Crystals that contain tungsten with a prescribed density

Calculations with HSE06 in the unnamed code, done one candidate at a time, are used to find which of 13 crystals that contain tungsten has a density of 15.06 g/cm³ within 0.40 g/cm³. The mean atomic mass of each candidate is already known:

```
candidate     structure  mean atomic mass (u)
ErWO4              Cmmm                 69.18
LuWO4              Cmmm                 70.47
ScWO4              Cmmm                 48.80
WMoN2             P-6m2                 76.95
VW3               Fm-3m                150.62
AlWO4              Cmmm                 45.80
TiNbAl12W2         Pmmm                 52.01
W3Mo              Fm-3m                161.87
WMoSi2Ge2          Amm2                 80.20
LaWO4              Cmmm                 64.46
HfW2        cubic Laves                182.06
WMo           CsCl type                139.90
TiW3              Fm-3m                149.85
```

In earlier results for crystals that contain tungsten, crystals whose mean atomic mass is higher mostly had a higher density. The search follows this rule within the family.

The first candidate is TiNbAl12W2, with a density of 5.68 g/cm³. Since the result falls short of the target, W3Mo follows, its mean atomic mass being higher at 161.87 u. The result is 17.07 g/cm³. Linear estimate: a mean atomic mass near 142.48 u. The closest remaining candidate is WMo, at 139.90 u, with a result of 14.88 g/cm³. That value meets the target of 15.06 g/cm³, so this crystal is the one looked for.